**Picking a crystal by its effective hole mass from crystals of three elements**

Suppose we need an effective hole mass of 1.05 mₑ, within 0.04 mₑ, and have 13 crystals of three elements to choose from. Using HSE06 in VASP 6.6.1, we calculate the effective hole mass of one candidate after another. The structures used here come from an earlier relaxation with PBEsol, a different method. Earlier calculations give the minimum direct gap of each candidate:

```
candidate  structure  minimum direct gap (eV)
PbTiO3          Amm2                    3.476
ZnCd3S4        P-43m                    2.420
CaTiO3          Amm2                    4.481
ZnCd3Se4       P-43m                    1.734
Cs2PtCl6       Fm-3m                    3.434
TiCdN2         I-42d                    3.694
Al3AsP2         P3m1                    3.250
CaTiN2         I-42d                    3.850
Mg2GeO4       spinel                    5.140
Zn6TeS5         P31m                    2.964
LiHS          Pmc2_1                    4.677
InBN2           P3m1                    1.903
Al2AsP        Pmn2_1                    2.329
```

Among crystals of three elements, a larger minimum direct gap mostly goes with a larger effective hole mass, according to earlier results. This helps us choose.

Candidate one is InBN2, and its effective hole mass is 0.52 mₑ. Too low. We pick a crystal with a larger minimum direct gap, ZnCd3S4 (2.420 eV), and get 0.39 mₑ. Against the rule of thumb, ZnCd3S4 took us away from the target. The minimum direct gap alone does not decide the result, so the search goes on. Since the value is too low, the next candidate has a larger minimum direct gap: Zn6TeS5 with 2.964 eV, giving 0.45 mₑ. That is too low, so the next crystal should have a larger minimum direct gap: TiCdN2, with 3.694 eV. It gives 0.91 mₑ. From the last two results, a linear estimate gives a minimum direct gap of about 3.916 eV. We take CaTiN2, the nearest remaining crystal at 3.850 eV, and get 1.07 mₑ. That matches 1.05 mₑ closely enough, and we have found our crystal.